## Finding the biaxial strain in the (001) plane that gives InP (zinc blende) a prescribed volume per atom

For InP (zinc blende), the volume per atom depends on the biaxial strain in the (001) plane. The aim is to find the setting that gives 26.02 Å³ within a tolerance of 0.05 Å³, and PBE calculations in GPAW 26.7.0 are used for this. It is assumed that runs are possible at -2, -1, 0, +1 and +2 % and at no other settings.

A starting value of 26.29 Å³ is obtained at 0 %. It is known that stretching a crystal usually gives it more volume. With the current value too high, the setting is therefore moved to -2 %, and 25.77 Å³ is obtained.

If the last two points are joined by a straight line, the target is met at roughly -1.0 %. At -1 %, the nearest setting that can be used, the result is 26.04 Å³. The target of 26.02 Å³ is thus met within the tolerance, and the search is complete after three runs.